We searched for the biaxial strain in the (0001) plane that gave Zn3HgS4 (P3m1) a strain normal to the plane of 0.771 %, within 0.100 %. The calculations used PBEsol in the unnamed plane-wave code. We could run the calculations at -2, -1, +1 and +2 % and at no other settings.

At +1 %, the first run gave −0.692 %. So far the result was too low. It is known that a crystal that is stretched in a plane usually gets thinner across it. That pointed to −2 % as the next setting. The run gave 1.420 %. Fitting a straight line to the last two points gave about −1.1 %. At −1 %, the nearest available setting, the value was 0.703 %. This lay within the tolerance of the target, so we stopped.